## Finding the biaxial strain in the (001) plane that gives Li4Mg (C2/m) a chosen strain normal to the plane

We want to know the biaxial strain in the (001) plane at which Li4Mg (C2/m) has a strain normal to the plane of 0.999 %, to within 0.100 %. The runs below were done with MACE-MPA-0 in MACE. Keep in mind that runs exist for -3, -1.5, +1.5 and +3 % only.

We start at -1.5 %, which gives 0.644 %.
We know that a crystal that is stretched in a plane usually gets thinner across it. With the value too low, the next run uses -3 % and gives 1.341 %.
Neither -3 % nor -1.5 %, which are adjacent settings, gives a result within the tolerance, although 0.999 % falls between their results. Of the two, -3 % is closer, with 1.341 %. A linear estimate places the crossing at about -2.3 %.